Calculations with PBEsol in VASP 6.6.1 are used to find the pressure at which the lattice parameter c of GeO2 (rutile) comes to 2.8623 Å, within 0.0010 Å. For this question the available settings are 0, 4, 8 and 12 GPa. No other values can be computed.

At 0 GPa, the first run yields 2.8869 Å. Here the value is too high, and pressure usually shortens the lattice parameters. This points to 4 GPa as the next setting, which yields 2.8789 Å.

Drawing a straight line through the two latest points puts the target at roughly 12.3 GPa. At 12 GPa, the nearest available setting, the result is 2.8629 Å. This is close enough to the target to fall within the tolerance, and the search finishes with three runs.